The task is to find the shear strain between [1-100] and [0001] at which the effective hole mass of Al2GaN3 (P6_3mc) reaches 0.775 mₑ, within 0.003 mₑ. We answer this with revPBE+D3(BJ) calculations in CP2K. The geometries used here come from an earlier relaxation with PBE. The workflow can run calculations only at 0, +1.8, +3.6 and +5.4 %.

We start at 0 % and obtain 0.784 mₑ. The first run used the setting at one end of the available range, and its result was too high. That leaves only the settings on one side, so the workflow moves on to +1.8 %, which gives 0.781 mₑ. The linear estimate from the last two runs is about +5.4 %, so the next run is at +5.4 %, the nearest available setting. It gives 0.688 mₑ.

The target lies between the results at +1.8 % and +5.4 %, so the next run is at +3.6 %, between the two. It gives 0.773 mₑ. The result is within the tolerance, which ends the search. Exactly 0.775 mₑ would correspond to about +3.15 %, interpolated between the runs.